Task: find the pressure at which the minimum optical phonon frequency of CoSi2 (fluorite) reaches 351 cm⁻¹, within 2 cm⁻¹. Calculations use PBEsol in VASP. We can run at 0, 3, 6 and 12 GPa and at no other setting.

We begin at 0 GPa and get 341 cm⁻¹.
The first run used a setting at the end of the range. Its result was too low. Only settings on one side remain. The next run uses 3 GPa. It gives 351 cm⁻¹.
351 cm⁻¹ at 3 GPa is close enough to 351 cm⁻¹. The search ends after two runs.